At which biaxial strain in the (001) plane does ZnGeN2 (Pna2_1) attain a volume per atom of 11.1 Å³, to within 0.1 Å³? This was determined from PET-OMAD-S calculations performed with UPET. Calculations are available only at the following settings: -3, -1.5, 0, +1.5 and +3 %.

The first setting, 0 %, gives a value of 11.3 Å³. It is known that stretching a crystal usually gives it more volume. As the value so far was too high, the search moved to -1.5 %, where the result was 11.1 Å³. The target is thus met at -1.5 %, where the calculation gives 11.1 Å³.